Screening films with (001) faces for a given electron affinity

The aim is to find which of 10 films with (001) faces has an electron affinity of 4.742 eV, within 0.080 eV. The electron affinity is calculated for one candidate at a time with HSE06@PBE in GPAW 26.7.0. All structures used here had previously been relaxed with r2SCAN. Earlier calculations provide the band gap for all candidates, as listed below.

```json
[
  {"candidate": "SnO2(001)", "crystal structure": "Fd-3m", "film": "6.7 Å", "band gap (eV)": 2.69},
  {"candidate": "SiO2(001)", "crystal structure": "C2/c", "film": "13.7 Å", "band gap (eV)": 4.03},
  {"candidate": "Ag2CO3(001)", "crystal structure": "P2_1/m", "film": "14.8 Å", "band gap (eV)": 2.13},
  {"candidate": "LuAgSe2(001)", "crystal structure": "P2_12_12_1", "film": "13.4 Å", "band gap (eV)": 2.29},
  {"candidate": "PtSnSe(001)", "crystal structure": "P2_13", "film": "6.4 Å", "band gap (eV)": 1.07},
  {"candidate": "CaZnF4(001)", "crystal structure": "I4_1/a", "film": "11.0 Å", "band gap (eV)": 7.49},
  {"candidate": "AlN(001)", "crystal structure": "rock salt", "film": "6.1 Å", "band gap (eV)": 4.35},
  {"candidate": "SiGeO4(001)", "crystal structure": "P-42_1m", "film": "16.7 Å", "band gap (eV)": 2.92},
  {"candidate": "ZrGeO4(001)", "crystal structure": "I4_1/a", "film": "5.3 Å", "band gap (eV)": 5.58},
  {"candidate": "CaMoO4(001)", "crystal structure": "I4_1/a", "film": "11.3 Å", "band gap (eV)": 5.19}
]
```

The choice was guided by earlier results for films with (001) faces, in which a larger band gap mostly comes with a smaller electron affinity. SnO2(001) is calculated first. Its electron affinity is 4.845 eV. The value exceeds the target. Next is SiGeO4(001), whose band gap is larger, at 2.92 eV. The result is 4.770 eV. This crystal is therefore the one that was looked for.